Finding the biaxial strain in its plane that gives CaPb3I8 (single layer) a target electron affinity

At which biaxial strain in its plane does the electron affinity of CaPb3I8 (single layer) reach 3.74 eV, within 0.01 eV? We answer this with HSE06@PBE calculations in GPAW 26.7.0. Keep in mind that the structures were not relaxed with the same method: the relaxation was done with PBE. Only 0, +0.75, +1.5 and +3 % can be chosen as settings for a run.

At +0.75 %, the starting point, the result is 3.59 eV. Since the result is too low and one run gives no direction, we add a run at +1.5 %. It gives 3.64 eV. Drawing a straight line through the last two points, we expect the target at about +3.00 %. At +3 %, the nearest setting we can use, the result is 3.74 eV. That is within the tolerance, and the search ends here.